## Search among crystals of space group R-3m that contain copper for a specified degree of spin polarisation near the Fermi level

Target: a degree of spin polarisation near the Fermi level of 63.2 %, within 1.0 %, among 8 crystals of space group R-3m that contain copper. Each candidate is calculated in turn with PBE in the unnamed code.

Earlier calculations give the mean nearest-neighbour distance for every candidate, as listed below.

| candidate | mean nearest-neighbour distance (Å) |
|---|---|
| Ni2Cu5 | 2.5261 |
| FeCu4 | 2.5512 |
| Co2Cu3 | 2.5106 |
| CoCu | 2.5014 |
| Co3Cu3Sn2 | 2.5346 |
| AlCoCu2 | 2.5768 |
| Zn2Cu3O5 | 2.1387 |
| Mg4CuO5 | 2.1225 |

For crystals of space group R-3m that contain copper, earlier results link a larger mean nearest-neighbour distance to a lower degree of spin polarisation near the Fermi level in most cases. The choice of candidates follows that trend. A first calculation for Co2Cu3 returns 60.9 %. That is too low, so a crystal with a smaller mean nearest-neighbour distance is next: CoCu, with a mean nearest-neighbour distance of 2.5014 Å. It gives 63.7 %. Target of 63.2 % met. This crystal is the one the search was after.